## Search among crystals that contain tin for a target effective electron mass

Among 12 crystals that contain tin, one with an effective electron mass of 0.492 mₑ within 0.020 mₑ is searched for. Each candidate is calculated in turn with PBEsol using CP2K. All structures had been relaxed with r2SCAN before the values were calculated. From previous calculations, the band gap is available for each candidate. These values are given below.

| candidate | structure | band gap (eV) |
|---|---|---|
| BaSn2PbO6 | Pmm2 | 0.8 |
| MgSn2TeO6 | Fm-3m | 1.9 |
| HfGe4SnO8 | P2/m | 1.4 |
| HfSiGeSnO8 | Cmm2 | 2.0 |
| BaSn2PbO6 | Amm2 | 0.9 |
| Rb2SnBr6 | Fm-3m | 1.1 |
| BaSrTiSnO6 | Pmmm | 2.5 |
| HfSiGeSnO8 | Cmmm | 1.9 |
| KLaZrSnO6 | P-42c | 3.0 |
| Si2Ge3Sn | Cc | 0.3 |
| Cs2SnBr6 | Fm-3m | 1.3 |
| WMoSn2O10 | Pm | 1.2 |

In choosing among the candidates, use is made of the observation that, for crystals that contain tin, a larger band gap mostly goes with a larger effective electron mass. HfSiGeSnO8 (Cmm2) is calculated first, giving 0.324 mₑ. This is too low, so a crystal with a larger band gap is taken next: BaSrTiSnO6, with 2.5 eV. It gives 0.387 mₑ. Too low. A larger band gap is chosen next, that of KLaZrSnO6 (3.0 eV), which yields 0.499 mₑ. The crystal sought is thus identified after three runs.